**Target minimum direct gap: a search among crystals that contain zinc**

Which of these 12 crystals that contain zinc has a minimum direct gap of 3.52 eV, to within 0.10 eV? We find out by calculating candidates one after another with GLLB-SC in GPAW 26.7.0. All structures used here come from an earlier relaxation with PBEsol. We already have the mean atomic mass for all candidates, as shown in the table.

| candidate | structure | mean atomic mass (u) |
|---|---|---|
| V2ZnO6 | C2/m | 29.3 |
| MgZnS2 | R3m | 38.5 |
| ZnTe | P6_422 | 96.5 |
| MgZn2SeS2 | P3m1 | 49.7 |
| Zn3Cd2HgTe6 | P3m1 | 115.6 |
| Zn3Te2S | P3m1 | 80.6 |
| ZnCdTe2 | R3m | 108.2 |
| Zn2SO | Cm | 44.7 |
| ZnCu2SiS4 | Pmn2_1 | 43.6 |
| ZnBeS2 | P3m1 | 34.6 |
| Zn2PI | R3m | 72.2 |
| ZnSe | P6_3mc | 72.2 |

Among crystals that contain zinc, those with a higher mean atomic mass mostly have a smaller minimum direct gap, judging by earlier results. That shapes which candidate we try.

Our first run is on Zn3Te2S, which gives 1.01 eV.

Below target, so on to V2ZnO6, where the mean atomic mass is lower (29.3 u). It gives 3.57 eV.

This crystal fits the requirement, which wraps up the search after two runs.